**Tuning the density of RuSi (CsCl type) through the biaxial strain in the (001) plane**

At which biaxial strain in the (001) plane does the density of RuSi (CsCl type) come to 8.852 g/cm³, within 0.020 g/cm³? This is answered with calculations using AM05+SOC in VASP. At settings other than -1.6, -0.8, 0, +0.8 and +1.6 %, no runs could be done.

We start at -1.6 %, which gives 8.942 g/cm³.

Up to this point the value was too high. It is known that stretching a crystal usually lowers its density, so the search moved to -0.8 % and obtained 8.842 g/cm³.

This is within the tolerance, so the search ended after two runs.